Among 15 crystals that contain gallium, a crystal is sought whose maximum zone-centre phonon frequency without LO shift is 378.8 cm⁻¹ ± 20.0 cm⁻¹. Candidates are calculated one by one with MACE-MPA-0 in MACE.

The table lists the bulk modulus of each candidate as obtained in earlier calculations.

```
candidate           bulk modulus (GPa)
GaB3SbAs3 (Pmm2)                   100
AlGa2As2P (Pm)                      77
Sc3Ga2N5 (C2/m)                    197
Lu2GaInO6 (P-6m2)                  158
Al2Ga3Bi2P3 (R3m)                   54
GaBP2 (P3m1)                        93
GaBSbN (P3m1)                       60
GaIn2Sb2As (P3m1)                   46
La2GaNi8Cu (P-6m2)                 126
AlGa4InP6 (R3)                      81
Al2Ga3As4N (R3m)                    73
LiGa2Cd (P2/m)                      37
YGa5N6 (Cm)                        132
TaGaO4 (I4_1/amd)                  233
TiGaSb (Fdd2)                       88
```

For crystals that contain gallium, earlier results indicate that the maximum zone-centre phonon frequency without LO shift is mostly higher where the bulk modulus is higher. The search uses this as a guide.

Lu2GaInO6 is calculated first. Its maximum zone-centre phonon frequency without LO shift is 661.2 cm⁻¹. Too high. Next: AlGa2As2P, with a lower bulk modulus (77 GPa). Result: 389.5 cm⁻¹. The tolerance is met, and this crystal is the one looked for. The search took two runs.